### Dependence of the mean nearest-neighbour distance of MgCd3Se2S2 (Cm) on the thickness of a film with (010) faces

This section determines the thickness of a film with (010) faces that brings the mean nearest-neighbour distance of MgCd3Se2S2 (Cm) to 2.4564 Å, to within 0.0020 Å, using PET-MAD-S 1.6 as implemented in UPET 0.3.1. Calculations are available only at the settings 4.2, 6.3, 8.4 and 10.5 Å.

The first run, at 10.5 Å, gives 2.4945 Å. First run: extreme setting, value too high. Only the settings on one side remain, so 8.4 Å comes next. Result: 2.4847 Å.

The last run came closer but fell short, so the setting is moved further, to 4.2 Å. This gives 2.4552 Å. This is close enough to the target of 2.4564 Å, and the search stops.

The following table summarizes every run in the order in which it was performed.

| thickness (Å) | mean nearest-neighbour distance (Å) |
|---|---|
| 10.5 | 2.4945 |
| 8.4 | 2.4847 |
| 4.2 | 2.4552 |